Our task is to find the biaxial strain in the (001) plane that brings the mean nearest-neighbour distance of ZrTaCoSi2 (I-4m2) to 2.5038 Å, within 0.0006 Å. Each trial is a calculation with PBE, run in GPAW 26.7.0. Not every setting can be computed. The runs are limited to -3, -2, -1 and 0 %.

The search begins at −1 %, and this run gives 2.5053 Å. Here the result is too high. Since stretching a crystal usually moves its atoms apart, we can tell where to look rather than guess. The next run uses −3 %, and it yields 2.5004 Å. Drawing a straight line through the last two results, we expect the target near −1.6 %. We run at −2 %, the closest setting available, and obtain 2.5024 Å. No available setting meets the target. Between the neighbours −2 % and −1 % the result crosses 2.5038 Å, but both miss it by more than the tolerance. The nearer one is −2 %, which gives 2.5024 Å. Drawing a straight line between them, we would expect the target at about −1.5 %.